This section searches 11 crystals of space group Imm2 that contain oxygen for one with a maximum zone-centre phonon frequency without LO shift of 985.07 cm⁻¹ within 10.00 cm⁻¹. Each candidate's maximum zone-centre phonon frequency without LO shift is calculated in turn with rigid-ion Morse, using LAMMPS. The mean nearest-neighbour distance of each candidate is known from earlier calculations and is listed below.

\begin{tabular}{lr}
\hline
candidate & mean nearest-neighbour distance (Å) \\
\hline
MgCo2O3 & 1.983 \\
ZnSiO3 & 1.820 \\
CaMgTi2O6 & 1.998 \\
Mg4Zn3O7 & 2.095 \\
CaZn6O7 & 1.982 \\
SrCaZr2O6 & 2.161 \\
BaCaSn2O6 & 2.153 \\
Si2GeSnO8 & 1.839 \\
Ti2SiGeO8 & 1.873 \\
SrAl2SnO6 & 1.945 \\
SrSc2TiO6 & 1.999 \\
\hline
\end{tabular}

The choice is guided by earlier results for crystals of space group Imm2 that contain oxygen, in which a larger mean nearest-neighbour distance usually accompanies a lower maximum zone-centre phonon frequency without LO shift. The search starts with SrSc2TiO6, which gives 829.34 cm⁻¹. This is too low, so a crystal with a smaller mean nearest-neighbour distance comes next: Ti2SiGeO8, whose mean nearest-neighbour distance is 1.873 Å. It gives 956.76 cm⁻¹. Drawing a straight line through the two latest results gives a mean nearest-neighbour distance of about 1.845 Å. Si2GeSnO8, with 1.839 Å, is the nearest of those remaining and gives 1025.36 cm⁻¹. On the basis of the search rule and the values obtained, the required mean nearest-neighbour distance lies between 1.839 Å and 1.873 Å. None of the candidates not yet calculated has a mean nearest-neighbour distance in this interval, and the search therefore stops here. The nearest value obtained was 956.76 cm⁻¹, for Ti2SiGeO8.